**The volume per atom of Al2SeS (P-6m2) as a function of biaxial strain in the (0001) plane**

Using PBE+D3(BJ) in VASP 6.6.1, I searched for the biaxial strain in the (0001) plane that brings the volume per atom of Al2SeS (P-6m2) to 23.36 Å³, within 0.04 Å³. The settings are limited to 0, +0.75, +1.5 and +2.25 %, so any run has to use one of them.

My first run was at 0 %. It gave 22.88 Å³. The current value is too low. Stretching a crystal usually gives it more volume, so I chose +1.5 % as the next setting. It gave 23.38 Å³.

Since this lies within the tolerance, no further runs were needed. The search took two runs in total. Between the runs, an interpolation puts the exact value of 23.36 Å³ at about +1.440 %.